Finding the strain along [100] under uniaxial stress that sets the volume per atom of ScNbO4 (Cmmm)

This search looks for the strain along [100] under uniaxial stress at which the volume per atom of ScNbO4 (Cmmm) comes to 12.163 Å³, within 0.010 Å³. Each run uses r2SCAN in VASP. Only the values -1.6, -0.8, 0, +0.8 and +1.6 % can be sampled in the calculations.

The first run, at 0 %, gives 12.096 Å³.

The last value was too low. It is known that stretching a crystal usually gives it more volume. This points to +1.6 % as the next setting. The run gave 12.237 Å³.

A straight line through the last two runs reaches the target at about +0.76 %. The nearest available setting is +0.8 %, which gives 12.167 Å³.

The result is within the tolerance, so the search stops. In total we made three runs.